The runs below search 11 crystals of space group Cm for one whose maximum atomic spin moment is 3.97 μB, allowing 0.10 μB either way. Each run covers one candidate and uses PBEsol in GPAW.

Listed below is the volume per atom for each candidate, known from calculations carried out earlier.

\begin{tabular}{lr}
\hline
candidate & volume per atom (Å³) \\
\hline
Mn2Cd2Te3Se & 30.520 \\
Co2CuAg & 12.372 \\
CoNiPt2 & 12.953 \\
InCo2Cu & 13.030 \\
Co2WGeO7 & 12.398 \\
ZnNiO2 & 11.291 \\
Sc2FeBiO6 & 16.947 \\
Fe3Cu3Se4 & 16.154 \\
MnZnTe2 & 28.375 \\
MnH4BrClO2 & 13.643 \\
MnCdTe2 & 31.434 \\
\hline
\end{tabular}

Among crystals of space group Cm, earlier results suggest that a larger volume per atom mostly goes with a larger maximum atomic spin moment. The search uses this to choose the next candidate.

First, CoNiPt2 is calculated. Its maximum atomic spin moment is 1.88 μB. The last result is too low, so a crystal with a larger volume per atom is next: Mn2Cd2Te3Se, whose volume per atom is 30.520 Å³. It gives 4.16 μB. By a linear estimate from the last two results, the target corresponds to a volume per atom near 29.056 Å³. The closest remaining candidate is MnZnTe2 (28.375 Å³), which yields 3.95 μB. This crystal fits the search, and no further candidates are needed.